For Rb2Se (antifluorite), the aim was to find the pressure at which the volume per atom reaches 41.758 Å³, to within 0.500 Å³. The calculations were made with SCAN in VASP. Runs are possible only at the following settings: 0, 1, 2 and 4 GPa.

At 0 GPa, the first calculation gave 43.126 Å³. It is known that pressure lowers the volume per atom. As the value was too high, the next run used 1 GPa, and the result was 40.769 Å³. The search ends without a suitable setting. Between the neighbouring settings 0 GPa and 1 GPa, the results enclose 41.758 Å³, yet both fall outside the tolerance. The nearest is 1 GPa, at 40.769 Å³, and linear interpolation places the target at roughly 0.6 GPa.